### Matching of a target density within a set of crystals that contain germanium

Calculations with SevenNet-0 in SevenNet are used to find, among 11 crystals that contain germanium, a crystal whose density equals 6.87 g/cm³ to within 0.20 g/cm³. Only one candidate is calculated at a time.

Known values of the mean atomic mass are collected for every candidate in the table below.

```
candidate   structure  mean atomic mass (u)
GeTeO4           Cmmm                  44.0
In2Pd3Ge         R-3m                 103.6
GePb4C3         P-43m                 117.2
Ca2Pd3Ge         R-3m                  78.7
SiGeO4            I-4                  27.5
GeSn2        fluorite                 103.3
Zr2TiGe3O9       Amm2                  39.5
ZnGeP2          P-4m2                  50.0
Si2GeC           P3m1                  35.2
SiGe2SnO8          P1                  35.0
GeSn3O8          Cmmm                  46.4
```

The choice of the next candidate was guided by earlier results for crystals that contain germanium, according to which the density mostly rises with the mean atomic mass. Starting with Si2GeC, a value of 3.69 g/cm³ is obtained. Since the value is too low, the search moves to a higher mean atomic mass. For Ca2Pd3Ge, with 78.7 u, 6.84 g/cm³ is obtained. As this value lies within the tolerance of the target, the search among the crystals was concluded with this candidate.